At which strain along [010] under uniaxial stress does the reflectance at 589 nm of SnS (Cmcm) hit 55.9 %, within 0.1 %? We find out by running LDA calculations in Elk 10.4.9. The geometries were taken as relaxed with r2SCAN+rVV10, a different method from the one used for these results. Keep in mind that the calculations can only be done at -1.6, -0.8, 0, +0.8 and +1.6 %.

The first run, at -0.8 %, gives 56.8 %. That is too high, and one run does not show which way to move, so the second run goes at 0 %. It gives 56.3 %. The straight line through the two most recent runs hits the target around +0.64 %. At +0.8 %, the nearest available setting, we get 55.8 %. Good enough: it is inside the tolerance band around 55.9 %, so no further runs are needed.